Determination of the share of Hf replaced by Ti at which ZrHf3O8 (I-42m) reaches a specified density

This entry records the search for the share of Hf replaced by Ti at which the density of ZrHf3O8 (I-42m) reaches 9.6 g/cm³, within 0.2 g/cm³. Each run is a PBEsol+U calculation performed in the unnamed code. Calculations are available only at the following settings: 0, 33.3, 66.7 and 100 %.

The initial setting is 66.7 %, and the corresponding result is 6.4 g/cm³. As the result falls short of the target and the direction of change is not yet known, a further run follows at 100 %, giving 4.9 g/cm³. The direction of the last step was wrong. A run on the opposite side, at 0 %, gives 9.5 g/cm³. This lies within the tolerance around the target of 9.6 g/cm³, and the search ends after three runs.